Screening crystals that contain arsenic for a target band gap

Using HSE06 in VASP 6.6.1, we calculate the band gap of 11 crystals that contain arsenic in sequence until one reaches 1.2 eV within 0.2 eV. These calculations start from structures relaxed with PBE. The table lists each candidate with its known mean atomic mass.

```
candidate      structure  mean atomic mass (u)
MnAs2O6            P-31m                 33.42
TaAs           rock salt                127.94
Al2Ga3As3P2          R3m                 54.98
Na3AsP2H18         P-3m1                  9.33
Al2GaIn3As3P3       P31m                 65.49
MgHgAsBr            P3m1                 94.93
Al4AsP3              R3m                 34.47
AlGa5As6            P31m                 68.76
In4As3P             P3m1                 89.38
K3As5O9             P31m                 37.41
Cs3As5O9            P31m                 53.96
```

Prior data on crystals that contain arsenic link a higher mean atomic mass with a smaller band gap in most cases. This relation directs the search.

The first candidate is Al4AsP3, with a band gap of 2.0 eV. This is too high, so a crystal with a higher mean atomic mass follows: Cs3As5O9, with 53.96 u. It gives 4.3 eV. The result for Cs3As5O9 moved away from the target, against the rule of thumb, so mean atomic mass does not account for everything. Since the value lies above the target, we choose TaAs, a crystal with a higher mean atomic mass (127.94 u). It returns 0.0 eV. A linear estimate from the last two results places the target near a mean atomic mass of 107.29 u. The closest remaining candidate, MgHgAsBr at 94.93 u, yields 0.6 eV. From a straight line through the latest two points, the target corresponds to a mean atomic mass of about 61.92 u. We calculate Al2GaIn3As3P3 (65.49 u), the closest match, and obtain 1.1 eV. After five runs, this crystal is identified as the one sought.